Which pressure gives Rb2Sn2I3Cl3 (Pmmm) a density of 3.800 g/cm³, to a tolerance of 0.020 g/cm³? Runs with PBEsol in SIESTA 5.4.2 settle the question. Runs can be performed only at 0, 0.5, 1 and 2 GPa.

The initial run is made at 0 GPa and gives 3.727 g/cm³. The last value was too low, and pressure raises the density. Accordingly, 0.5 GPa is tried next and yields 3.808 g/cm³. This falls within the tolerance of the target, so the search ends. By interpolation between runs, the setting for exactly 3.800 g/cm³ is roughly 0.451 GPa.